# Finding the share of Se replaced by S that gives Zn2Hg4Te3Se3 (Pm) a chosen lattice parameter a

The task is to find the share of Se replaced by S at which Zn2Hg4Te3Se3 (Pm) has a lattice parameter a of 7.41 Å, within 0.01 Å, using PBEsol in VASP 6.6.1. Calculations are available only at 0, 33.3, 66.7 and 100 %.

The first run, at 33.3 %, gives 7.50 Å.

The result lies above the target, and one run cannot tell which way to move. Trying 66.7 % gives 7.41 Å.

That is close enough to 7.41 Å. The search needed two runs in all.